# Ge2SiN4 (I-42d): finding the biaxial strain in the (001) plane that gives the wanted band gap

I looked for the biaxial strain in the (001) plane that gives Ge2SiN4 (I-42d) a band gap of 2.766 eV, allowing 0.010 eV either way. The calculations use PBEsol in VASP. The available runs cover -1.5, -1, -0.5 and 0 % and nothing in between.

The run at 0 % comes out at 2.597 eV. My first run used a setting at one end of the available range, and the value came out too low. That left only the settings on one side. I ran -1 % next, and it gave 2.731 eV.

The last step went the right way but not far enough, so I go further, to -1.5 %. It gives 2.794 eV. This search has no successful setting. Between the neighbouring settings -1.5 % and -1 % the result passes the target of 2.766 eV, but neither run lands within the tolerance. I record -1.5 %, at 2.794 eV, as the closest. A straight line between the two results crosses the target at about -1.28 %.